The question here was which of the 10 films with (010) faces reaches a minimum direct gap of 1.37 eV to within 0.10 eV. I used r2SCAN in the unnamed code and calculated the candidates one after the other. From earlier calculations, I already knew the mean nearest-neighbour distance of each candidate. These values are listed here:

```
candidate	crystal structure	film	mean nearest-neighbour distance (Å)
FeAsSe(010)	P2_1/c	5.8 Å	2.29
NaLi2Sc3N3Cl3(010)	Cm	15.0 Å	2.20
In3Sb2As(010)	Imm2	20.7 Å	2.71
Al2Ga2AsP3(010)	Cm	7.9 Å	2.34
Ba3MoO6(010)	C2/m	6.0 Å	2.11
Sc2TeS2(010)	Immm	7.6 Å	2.58
CdSiN2(010)	Pna2_1	10.0 Å	1.84
AlIn4Sb5(010)	Cm	4.6 Å	2.73
Al2GaInSbAs3(010)	Cm	10.4 Å	2.49
Sc2Ge2Te4Se(010)	Cm	11.5 Å	2.71
```

I chose the next candidate based on earlier results for films with (010) faces, where a larger mean nearest-neighbour distance usually comes with a smaller minimum direct gap.

The search started with Al2Ga2AsP3(010), whose minimum direct gap turned out to be 1.86 eV.

This was too high, so I chose a crystal with a larger mean nearest-neighbour distance next: Al2GaInSbAs3(010), whose mean nearest-neighbour distance is 2.49 Å. It gave 1.36 eV.

I took this crystal as the answer, having made two runs.